# Matching a specified basal-plane phonon-limited resistivity at 300 K among crystals that contain niobium

Using the unnamed code and r2SCAN, the basal-plane phonon-limited resistivity at 300 K is calculated for candidates from a set of 13 crystals that contain niobium, one at a time, until a value within 2 μΩ cm of 23 μΩ cm is found.

Table: Drude plasma energy of each candidate, taken from earlier calculations.

| candidate | structure | Drude plasma energy (eV) |
|---|---|---|
| TiNbCu | P4/nmm | 5.231 |
| HfNbGe2 | P4/mmm | 4.361 |
| NbPtRh2 | P4/mmm | 4.854 |
| NbAlC2 | R-3m | 4.616 |
| TaNb2Mo3 | P4/mmm | 7.809 |
| Ta2NbMo3 | P4/mmm | 7.774 |
| Nb2P3 | P-6m2 | 3.032 |
| NbB2 | I4_1/amd | 8.229 |
| Ta2NbCN2 | P3m1 | 3.993 |
| TiNbAlW | P4mm | 2.706 |
| TaNb2MoC2 | P3m1 | 4.084 |
| Nb3AlCu2 | P4/mmm | 5.146 |
| NbMo2 | P4/mmm | 7.547 |

Earlier results for crystals that contain niobium show that those with a higher Drude plasma energy mostly have a lower basal-plane phonon-limited resistivity at 300 K. This guides the choice of candidates. Run 1, Nb2P3: 96 μΩ cm. The value is too high. TaNb2Mo3, with its higher Drude plasma energy of 7.809 eV, is calculated next and yields 5 μΩ cm. Since the value falls short of the target, the search moves to a lower Drude plasma energy. NbMo2, at 7.547 eV, gives 5 μΩ cm. To raise the result, TiNbCu is chosen, whose Drude plasma energy is lower (5.231 eV). Its value is 22 μΩ cm. The result agrees with the target of 23 μΩ cm within the tolerance. This crystal is therefore the one sought, found after four runs.